**Finding the biaxial strain in its plane that gives GaTe (single layer) the required mean nearest-neighbour distance**

The question is at which biaxial strain in its plane the mean nearest-neighbour distance of GaTe (single layer) reaches 2.524 Å, within 0.001 Å. We answer it with LDA calculations in VASP 6.6.1. Keep in mind that the calculations are available at 0, +0.75, +1.5 and +3 % and at no other settings.

The first run, at +1.5 %, gives 2.529 Å. The current value is too high, and stretching a crystal usually moves its atoms apart. This points to +0.75 % as the next setting. The run gives 2.524 Å. That meets the target within the tolerance, which ends the search after two runs.